Matching a desired band gap within a set of crystals of three elements

Which of 12 crystals of three elements reaches a band gap of 4.6 eV, within 0.1 eV? To answer this, I computed the band gap of one candidate at a time with TPSS in VASP. All calculations start from structures that I relaxed previously with PBEsol.

For all candidates the mean atomic mass is available beforehand. I list it in the following table.

```
candidate  structure  mean atomic mass (u)
Sc2GeTe4        Cmme                  96.1
MgTiO3           R-3                  24.0
CuAg2Sn       Pmn2_1                  99.5
ScAlO3            R3                  24.0
AlGa3O6           Cm                  33.2
HfTiO4      P2_12_12                  48.4
ZnCdTe2         P3m1                 108.2
CaCu2P2       I4/mmm                  45.8
KCu3O2          R-3m                  43.6
TaBiO4          Cmmm                  75.7
Ga3In2As5         C2                  81.3
ZrCoH2          Cmmm                  38.0
```

Among crystals of three elements, a higher mean atomic mass has in earlier calculations mostly gone together with a smaller band gap, and I relied on this to choose the next candidate. I began with Sc2GeTe4 and found a band gap of 0.0 eV. Since the result is below the target, the next candidate was ScAlO3, with a lower mean atomic mass of 24.0 u. This gave 4.6 eV. This matches the target of 4.6 eV within the tolerance, so the search ended here after two runs.